We want to find, among 12 films with (001) faces, one whose electron affinity is 1.892 eV to within 0.100 eV. Each candidate is calculated in turn with HSE06 in Quantum ESPRESSO. The crystal structures had been relaxed beforehand with PBEsol. The following table gives the band gap of the candidates, as found in earlier calculations.

```json
[
  {"candidate": "KNaH2(001)", "crystal structure": "–", "film": "11 Å, Na at the surface", "band gap (eV)": 3.814},
  {"candidate": "NaSi2(001)", "crystal structure": "P4_132", "film": "6.4 Å", "band gap (eV)": 0.589},
  {"candidate": "Hf2Ti3O10(001)", "crystal structure": "–", "film": "7 Å, Hf at the surface", "band gap (eV)": 3.670},
  {"candidate": "Cu2S(001)", "crystal structure": "–", "film": "8 Å, Cu at the surface", "band gap (eV)": 2.141},
  {"candidate": "RbBr(001)", "crystal structure": "rock salt", "film": "13.6 Å", "band gap (eV)": 5.346},
  {"candidate": "TiO2(001)", "crystal structure": "–", "film": "7 Å, Ti at the surface", "band gap (eV)": 3.087},
  {"candidate": "Ba2BrCl3(001)", "crystal structure": "–", "film": "9 Å, Br at the surface", "band gap (eV)": 6.196},
  {"candidate": "Ti3S2O4(001)", "crystal structure": "–", "film": "7 Å, S at the surface", "band gap (eV)": 2.029},
  {"candidate": "Cu4Ag2S3(001)", "crystal structure": "–", "film": "8 Å, Ag at the surface", "band gap (eV)": 1.580},
  {"candidate": "RbCl(001)", "crystal structure": "rock salt", "film": "16.4 Å", "band gap (eV)": 6.007},
  {"candidate": "LuN(001)", "crystal structure": "rock salt", "film": "14.1 Å", "band gap (eV)": 1.084},
  {"candidate": "CaS(001)", "crystal structure": "rock salt", "film": "11.3 Å", "band gap (eV)": 3.508}
]
```

For films with (001) faces, a larger band gap mostly goes with a smaller electron affinity, as earlier results show. We use this to choose among the candidates.

We begin with Cu2S(001), which gives 3.098 eV. This is too high, so we turn to a crystal with a larger band gap: KNaH2(001), with 3.814 eV. It gives 1.212 eV. Joining the two most recent results by a straight line, the target should lie at a band gap of roughly 3.211 eV. We therefore try TiO2(001) (3.087 eV) and obtain 3.519 eV. A linear estimate from the last two results suggests a band gap near 3.600 eV. The closest remaining candidate is Hf2Ti3O10(001), at 3.670 eV, which yields 1.826 eV. With 1.826 eV, Hf2Ti3O10(001) reaches the target of 1.892 eV, and we stop after four runs.